Problem: which of 10 crystals of space group R3m that contain sulfur has an effective electron mass of 0.20 mₑ, within 0.02 mₑ? We calculate the effective electron mass one candidate at a time, with LDA in CP2K.

The table lists the minimum direct gap of each candidate. These values come from earlier calculations.

\begin{tabular}{lr}
\hline
candidate & minimum direct gap (eV) \\
\hline
Bi2Te2S & 0.4 \\
YBiSe2S & 1.1 \\
Zn3CdSe3S & 1.1 \\
Sc3InSe3S3 & 1.5 \\
Sc2TeSeS & 1.2 \\
Mg5Se2S3 & 2.4 \\
Mg5Se4S & 2.3 \\
GaInS2 & 0.8 \\
CaZnSeS & 1.6 \\
Zn5Te4S & 0.4 \\
\hline
\end{tabular}

Earlier results for crystals of space group R3m that contain sulfur show a trend. Those with a larger minimum direct gap mostly have a larger effective electron mass. We use this to guide the choice.

1. We start with Zn3CdSe3S. The calculation gives 0.09 mₑ.
2. We are below the target. We therefore move to a larger minimum direct gap. The candidate CaZnSeS has 1.6 eV and gives 0.14 mₑ.
3. A linear estimate from the last two results suggests a minimum direct gap of about 2.2 eV. Among those left, Mg5Se4S is nearest, at 2.3 eV. Its result is 0.18 mₑ.

This is within the tolerance. So this crystal is the one we were looking for.